Search over biaxial strain in the (100) plane for a target density in Sr2TiNbO6 (P4/mmm)

This section describes a search for the biaxial strain in the (100) plane that brings the density of Sr2TiNbO6 (P4/mmm) to 5.01 g/cm³, within a tolerance of 0.02 g/cm³. All runs used rev-vdW-DF2 in CP2K. The setting can take only the values 0, +1.5, +3 and +4.5 %, and no other values were available for the calculations.

The search begins at 0 %, with a result of 5.35 g/cm³.
Our value is too high. We know that stretching a crystal usually lowers its density, so the next setting to try is +3 %, and it yields 5.12 g/cm³.
A straight line through the last two runs reaches the target at about +4.4 %. The nearest available setting is +4.5 %, which gives 5.00 g/cm³.
The result falls within the tolerance, which completes the search after three runs.